Calculations with PBEsol in Quantum ESPRESSO determine the thickness of a film with (11-20) faces that brings the band gap of ZnCdSe2 (R3m) to 2.08 eV within 0.03 eV. Runs are possible only at 4.1, 6.2, 8.3 and 10.3 Å.

At 6.2 Å the value is 1.65 eV. Too low, direction unknown from one run. Second run at 4.1 Å gives 2.10 eV. With 2.10 eV at 4.1 Å, the target of 2.08 eV is met after two runs.